Which of these 12 crystals that contain nitrogen has a shear modulus of 105 GPa, within 4 GPa? I calculated the shear modulus one candidate at a time with MACE-MPA-0 in MACE 0.3.16.

We already have the formation energy for all candidates from earlier calculations:

<table>
<tr><th>candidate</th><th>structure</th><th>formation energy (eV/atom)</th></tr>
<tr><td>Hf2CrN3</td><td>C2/c</td><td>-1.3307</td></tr>
<tr><td>Cs2Cd3SeN2</td><td>P6/mmm</td><td>0.1317</td></tr>
<tr><td>HfTi2CN2</td><td>P-3m1</td><td>-1.5193</td></tr>
<tr><td>ScGa3In2N6</td><td>Cm</td><td>-0.4812</td></tr>
<tr><td>Ta2Nb4C3N3</td><td>Pc</td><td>-0.6239</td></tr>
<tr><td>Ti2Mo2CN</td><td>I-4m2</td><td>-0.5695</td></tr>
<tr><td>Zr2TiVN4</td><td>P4mm</td><td>-1.5173</td></tr>
<tr><td>Lu5YAl2N2</td><td>I4/mmm</td><td>-0.9854</td></tr>
<tr><td>Sc2AlIn2N5</td><td>C2/m</td><td>-0.8476</td></tr>
<tr><td>Ni4N</td><td>P-43m</td><td>0.2186</td></tr>
<tr><td>NbVN2</td><td>P321</td><td>-0.8357</td></tr>
<tr><td>Ta5WN3</td><td>Cm</td><td>-0.7950</td></tr>
</table>

For crystals that contain nitrogen, previous results show the shear modulus is mostly lower where the formation energy is higher. We use this to pick the next candidate. The first run is for ScGa3In2N6: 60 GPa. The result is below the target, so the next candidate should have a lower formation energy. Lu5YAl2N2 has -0.9854 eV/atom and comes out at 76 GPa. Too low. Going to a lower formation energy, I picked Zr2TiVN4 (-1.5173 eV/atom), which gives 108 GPa. This crystal fits the target of 105 GPa. The search ends here.